Finding the share of Li replaced by K that gives LiNbO3 (R3c) a chosen volume per atom

The aim here is to find the share of Li replaced by K at which LiNbO3 (R3c) has a volume per atom of 12.32 Å³, within 0.10 Å³. The volume per atom was calculated with PBEsol in Quantum ESPRESSO 7.5. Runs could be performed only at 0, 25, 50, 75 and 100 %.

Starting at 0 %, we obtain 10.51 Å³. Because the first run was made at an extreme setting and its value came out too low, the search can move in one direction only. With 50 %, the result is 12.37 Å³. The result falls within the tolerance, which completes the search after two runs. An interpolation between the runs places the exact target of 12.32 Å³ at about 48.7 %.